**Matching a target c-axis phonon-limited resistivity at 300 K within crystals of space group R-3m**

Our aim is a crystal with a c-axis phonon-limited resistivity at 300 K of 41.59 μΩ cm, within 1.00 μΩ cm, among 13 crystals of space group R-3m. We calculate candidates one after the other with r2SCAN in the unnamed plane-wave code. Earlier calculations give the Drude plasma energy for each candidate, as the table lists.

```
candidate  Drude plasma energy (eV)
ZrAlC2                         5.65
AlAg                           8.03
TiVC2                          4.87
Sc2PSe                         4.42
Hf3N2                          3.62
ScTiN2                         5.71
Ta2Al3Pt                       4.00
YHfN2                          6.40
ZrNbC2                         5.70
HfTaC2                         6.43
Ti2AlC                         3.75
HfNiSi4                        3.50
Ti2GaC                         4.03
```

Earlier results for crystals of space group R-3m show that those with a higher Drude plasma energy mostly have a lower c-axis phonon-limited resistivity at 300 K, and this guides the choice.

We start with AlAg, which gives 7.92 μΩ cm. To bring the value up, we take Ti2GaC, a crystal with a lower Drude plasma energy of 4.03 eV. The result is 41.96 μΩ cm. This crystal meets the criterion, and the search closes.